**Searching crystals of space group Cm for a target bulk modulus**

The task is to find, among 9 crystals of space group Cm, a crystal whose bulk modulus is 246.50 GPa within 8.00 GPa. Each candidate is calculated in turn with SevenNet-0, using SevenNet 0.13.0. Before the search, the mean nearest-neighbour distance of each candidate is known from previous calculations, as listed below.

```
candidate,mean nearest-neighbour distance (Å)
Mg3In2SiO8,1.92
W3Mo2C5,2.20
Sc3InO6,2.06
Y3Sc2GaN6,2.25
Si3GeSn6,2.59
Si2Sn3,2.55
Ba3InCdSb4,3.16
Nb3W3C2N4,2.16
VMoH,1.84
```

The choice of candidate rests on a trend from earlier results for crystals of space group Cm. Those with a larger mean nearest-neighbour distance mostly show a lower bulk modulus.

For the first candidate, Nb3W3C2N4, the result is 212.81 GPa.

The result is too low. With a smaller mean nearest-neighbour distance of 2.06 Å, Sc3InO6 is next and gives 137.69 GPa.

The step to Sc3InO6 went the wrong way, contrary to the rule of thumb. The mean nearest-neighbour distance is only part of the picture. Since the value is too low, VMoH follows. Its mean nearest-neighbour distance of 1.84 Å is smaller. The calculation gives 242.09 GPa.

With 242.09 GPa, VMoH meets the target after three runs.